The question here is which of 14 crystals that contain selenium has an effective hole mass of 0.44 mₑ to within 0.01 mₑ. We calculate the effective hole mass candidate by candidate with PBE, using CP2K. All structures were taken from an earlier relaxation with PBEsol.

Each candidate's minimum direct gap is already available from earlier calculations, and we list these values here.

| candidate | minimum direct gap (eV) |
|---|---|
| LiIn2AuSe4 (I-4) | 0.342 |
| MgZn7Se8 (Pm) | 1.432 |
| Mg4Zn4Se3S5 (R3m) | 1.799 |
| Al2Se3 (R-3c) | 1.344 |
| Mg4Cd4Se3S5 (R3m) | 1.092 |
| MgZnSe2 (P3m1) | 1.628 |
| Zn2TeSe (P2) | 0.491 |
| ZnCdBi4Se8 (C2) | 0.357 |
| Zn2TeSe (Pmn2_1) | 0.852 |
| Zn4Cd3Se3S4 (R3m) | 0.772 |
| Cd6Te5Se (P3m1) | 0.481 |
| Cs3Bi7Se12 (Cm) | 0.596 |
| Zn8Cd2TeSeS8 (Pm) | 0.634 |
| SiSe2 (P6_222) | 0.867 |

For crystals that contain selenium, earlier results indicate that the effective hole mass is mostly larger where the minimum direct gap is larger. We rely on this when choosing candidates.

We begin with MgZn7Se8, whose effective hole mass comes out at 0.29 mₑ. Being below the target, this calls for a candidate with a larger minimum direct gap. Mg4Zn4Se3S5, at 1.799 eV, gives 0.44 mₑ. That result lies within the tolerance, which makes this crystal the one sought. The search took two runs in total.